### Screening crystals that contain phosphorus by Debye temperature

Among 9 crystals that contain phosphorus, one with a Debye temperature of 417.0 K to within 8.0 K is sought. Each candidate in turn is calculated with MACE-MPA-0 in MACE. For all candidates, the mean atomic mass is known beforehand. It is listed below.

```
candidate    structure  mean atomic mass (u)
Al4SbP3           Amm2                 40.33
Al3In2As3P2         Cm                 59.73
In3As2P           Imm2                 87.55
Ca3PN            Pm-3m                 33.04
LaYRu4P4          C2/m                 75.60
Al2Ga2SbP3          Pm                 51.01
Ga8Sb3As3P2       P3m1                 75.61
Mg3BiAs2P        P-6m2                 66.10
Ag6AsPO6            R3                 60.65
```

For crystals that contain phosphorus, previous results indicate that the Debye temperature is mostly lower where the mean atomic mass is higher. The search uses this to select candidates. The first candidate is Ca3PN, whose Debye temperature comes out as 512.7 K. The result is too high. The next candidate therefore has a higher mean atomic mass: Al2Ga2SbP3, at 51.01 u, which gives 374.8 K. The last two results, joined by a straight line, point to a mean atomic mass of about 45.51 u. The next candidate is Al4SbP3, whose mean atomic mass of 40.33 u comes closest, and it gives 420.9 K. This crystal meets the target, and the search ends after three runs.